We want the pressure at which BaZrAl2O6 (R32) has a lattice parameter a of 5.31 Å. A deviation of up to 0.01 Å is acceptable. The calculations use rigid-ion Morse in LAMMPS 22 Jul 2025. Only the settings 0, 3, 6 and 12 GPa are open to us.

At 0 GPa, the first run yields 5.35 Å. At this point the value is too high. A known fact helps here: pressure usually shortens the lattice parameters. It points the search toward 6 GPa. The value for 6 GPa is 5.30 Å. This falls within the tolerance. No further runs are needed.